## The strain along [0001] under uniaxial stress needed for a given uniaxial stress of CdS (wurtzite)

At which strain along [0001] under uniaxial stress does the uniaxial stress of CdS (wurtzite) reach −2.3 GPa, within 0.2 GPa? Calculations with Stillinger-Weber in LAMMPS 22 Jul 2025 answer the question. Calculations are available only at -2, -1, +1 and +2 %.

Starting at −1 %, the result is −1.1 GPa.

So far the value is too high. It is known that more stretching needs more tensile stress, and this points to −2 % as the next setting. The calculation there gives −2.3 GPa. Since the value is now within the tolerance, no further runs are needed. The search took two runs in all.